# Searching crystals that contain rhodium for a target volume per atom

Using optB88-vdW in SIESTA 5.4.2, we calculate the volume per atom of 11 crystals that contain rhodium one by one until one reaches 19.19 Å³, within 0.30 Å³.

The table below lists each candidate with its mean atomic mass, which is known in advance.

```
candidate     structure  mean atomic mass (u)
Ba3NbRhO7          I4mm                  60.0
Ba3VRhO7           I4mm                  56.5
Al4Ni3Rh         P4/mmm                  48.4
Li2GaRh           F-43m                  46.6
Rh2O3              R-3c                  50.8
Rh3Pb2S2           R-3m                 112.5
In2Rh            I4/mcm                 110.8
Al4CuRh            I422                  45.7
Al3Rh        Cu3Au type                  46.0
AlRh          CsCl type                  64.9
ScRhSe     half-Heusler                  75.6
```

For crystals that contain rhodium, previous results suggest a simple guide: where the mean atomic mass is higher, the volume per atom is mostly larger as well. The candidates are picked with this in mind.

1. For Al4Ni3Rh, the first candidate, the calculated volume per atom is 12.67 Å³.
2. The value is too low. A higher mean atomic mass should help, so In2Rh (110.8 u) is next. Its result is 20.78 Å³.
3. The value is too high. A lower mean atomic mass should help, so AlRh (64.9 u) is next. Its result is 13.75 Å³.
4. Since the result lies below the target, we turn to a crystal with a higher mean atomic mass. This is ScRhSe, at 75.6 u, and it gives 19.17 Å³.

This crystal meets the target of 19.19 Å³, and the search stops after four runs.